**Finding a crystal with a set maximum zone-centre phonon frequency without LO shift among elemental crystals**

Among 17 elemental crystals, we looked for a maximum zone-centre phonon frequency without LO shift of 121.59 cm⁻¹ to within 20.00 cm⁻¹, calculating one candidate at a time with PBEsol in SIESTA. Each candidate's mean nearest-neighbour distance had been calculated earlier. These values are given below.

```
candidate      mean nearest-neighbour distance (Å)
Ag (hcp)                                     2.880
Si (Ia-3)                                    2.349
Ag (R-3m)                                    2.870
Al (P6_3/mmc)                                2.839
Zr (hcp)                                     3.154
Pd (R-3m)                                    2.730
Sn (hcp)                                     3.327
Os (hcp)                                     2.672
Cu (P6_3/mmc)                                2.518
Sn (P6_3/mmc)                                2.838
Si (diamond)                                 2.360
Sn (diamond)                                 2.843
Sc (hcp)                                     3.169
Si (P6_3/mmc)                                2.361
Y (hcp)                                      3.487
Ga (Cmce)                                    2.498
In (P6_3/mmc)                                3.281
```

Earlier results for elemental crystals showed that those with a larger mean nearest-neighbour distance mostly have a lower maximum zone-centre phonon frequency without LO shift. This guided the choice of candidates.

The search began with Si (Ia-3). Its maximum zone-centre phonon frequency without LO shift was 466.72 cm⁻¹.

Too high. The next candidate, In, had a larger mean nearest-neighbour distance of 3.281 Å and came out at 108.14 cm⁻¹.

This was the crystal we were looking for, so the search ended after two runs.